Which of 13 crystals that contain molybdenum has a shear modulus of 49.3 GPa, within 0.5 GPa? I calculate the shear modulus with PET-OMAD-S+D3(BJ) in UPET 0.3.1, one candidate at a time.

From earlier calculations I already know the formation energy of each candidate:

| candidate | formation energy (eV/atom) |
|---|---|
| Mo4TeSe3S4 (P3m1) | -0.8166 |
| WMoTe3S (Pmn2_1) | -0.3241 |
| Mo4Te5S3 (Pm) | -0.5334 |
| WMo3S8 (P-6m2) | -1.0758 |
| WMoTeSe3 (Pmn2_1) | -0.5075 |
| WMo3S8 (Imm2) | -1.0762 |
| WMoTe2S2 (Cm) | -0.5674 |
| MoTeSe (Pm) | -0.4586 |
| WMoTeSe2S (Pm) | -0.5944 |
| W2Mo2TeSe6S (P3m1) | -0.6134 |
| W2Mo2TeS7 (P3m1) | -0.9271 |
| W2Mo2SeS7 (Pm) | -1.0064 |
| WMoSe2S2 (Pm) | -0.8444 |

For crystals that contain molybdenum, earlier results suggest that the shear modulus is mostly lower where the formation energy is higher. I let this guide the search.

For W2Mo2TeSe6S, the first crystal I calculate, the result is 47.0 GPa. Since the value is too low, I choose a crystal with a lower formation energy, namely Mo4TeSe3S4 at -0.8166 eV/atom. Its result is 46.5 GPa. I expected Mo4TeSe3S4 to come closer, but its result moved away from the target. The formation energy is clearly not all that counts, so I continue. To bring the value up, I go to a crystal with a lower formation energy: W2Mo2TeS7 (-0.9271 eV/atom). It gives 50.4 GPa. From the last two results, a straight line suggests a formation energy near -0.8959 eV/atom. I take WMoSe2S2, the nearest of those left at -0.8444 eV/atom, and obtain 49.4 GPa. This crystal meets the requirement, so no further candidates need to be checked.